Sought is the strain along [001] under uniaxial stress that brings the minimum direct gap of SiO2 (I-42d) to 6.680 eV, to within 0.006 eV, as calculated with PBE in GPAW. All structures come from an earlier relaxation with PBEsol, a different method. Results can be obtained for -2, -1, 0, +1 and +2 %, and for no other settings.

Run one is made at 0 % and gives 6.638 eV. That is too low, and one run alone does not show which way to go, so a second run is made at -2 %. It gives 6.684 eV.

That result is close enough to the target of 6.680 eV, and the search stops after two runs. Exactly 6.680 eV would lie near -1.83 %, interpolated between the runs.